This section determines the pressure at which MgSnN2 (P3m1) has a volume per atom of 13.1 Å³, within 0.1 Å³, using MACE-MPA-0 in MACE 0.3.16. For this search, the permitted settings are 0, 4, 8, 12 and 16 GPa and no others.

A first run at 0 GPa results in 14.5 Å³. It is known that pressure lowers the volume per atom. As the current value is too high, the next setting is 8 GPa, and it gives 13.7 Å³. The last step went the right way but not far enough, so the next run is at 12 GPa, further on. It gives 13.3 Å³. Right direction, not far enough. Going further, to 16 GPa, gives 13.1 Å³. This lies within the tolerance, and the search ends here.